### Screening crystals that contain indium by formation energy

The task is to identify which of 11 crystals that contain indium has a formation energy within 0.080 eV/atom of −1.958 eV/atom, calculating the formation energy with SevenNet-l3i5 in SevenNet 0.13.0 for one candidate at a time. Values of mean nearest-neighbour distance from earlier calculations are available for all candidates and are shown in the following table.

| candidate | mean nearest-neighbour distance (Å) |
|---|---|
| In5Sb2As2P (Imm2) | 2.6880 |
| YSc3AlInAs6 (Pmm2) | 2.7439 |
| Al2GaInO6 (P-3m1) | 1.9341 |
| AlInAu (half-Heusler) | 2.7701 |
| AlIn3As4 (Pmm2) | 2.5819 |
| AlInCdO4 (R3m) | 2.0181 |
| Ga3In2P5 (C2) | 2.4253 |
| ScIn3O6 (Cm) | 2.0937 |
| InCuPtSn (F-43m) | 2.8817 |
| InAuO (P4/mmm) | 2.3368 |
| ZnIn2PbO6 (P-6m2) | 2.0855 |

Earlier results show a trend for crystals that contain indium. Those whose mean nearest-neighbour distance is larger mostly have a higher formation energy, and this guides the selection. The first candidate is AlInAu, with a formation energy of −0.272 eV/atom. Since the value is above the target, the next candidate has a smaller mean nearest-neighbour distance: ScIn3O6 at 2.0937 Å, giving −1.988 eV/atom. This value matches the target of −1.958 eV/atom within the tolerance, so the search ends with this crystal.